# Screening crystals of space group R3m that contain nitrogen for a given Young's modulus

Target: a Young's modulus of 213.38 GPa, within 10.00 GPa. Candidates: 11 crystals of space group R3m that contain nitrogen. Method: PET-OMAD-S in UPET, one candidate per run.

From earlier calculations, the formation energy is known for each candidate. The values are:

```
candidate    formation energy (eV/atom)
Al3Ga2AsN4                      -0.7153
Ga2In3N5                        -0.1797
ScInN2                          -0.8671
Ga3InSb3N                        0.0328
Ti3Nb2CN4                       -1.4694
Y2ScGaN4                        -1.4316
Y2ScAlN4                        -1.6625
Zr3CN                           -1.2224
AlGa3P3N                        -0.4021
Y2ScInN4                        -1.3957
Hf3Ta2Nb2N7                     -1.4819
```

Among crystals of space group R3m that contain nitrogen, a higher formation energy has mostly gone with a lower Young's modulus in earlier results. The search uses this as a guide.

1. The calculation for Ti3Nb2CN4 comes first and yields 384.49 GPa.
2. The value is too high. The candidate Al3Ga2AsN4 has a higher formation energy, -0.7153 eV/atom, and its result is 156.74 GPa.
3. Linear estimate from the last two results: a formation energy of about -0.9028 eV/atom. The closest remaining candidate is ScInN2, at -0.8671 eV/atom. Result: 121.94 GPa.
4. With ScInN2, the value moved away from the target instead of toward it. The formation energy is only a rough guide. The search proceeds. Since the value is below the target, the search moves to a lower formation energy. Y2ScInN4, at -1.3957 eV/atom, yields 251.65 GPa.
5. The last two results define a straight line that reaches the target at a formation energy of about -1.2397 eV/atom. The next candidate, Zr3CN (-1.2224 eV/atom), gives 214.01 GPa.

This matches 213.38 GPa within the tolerance. The search ends here.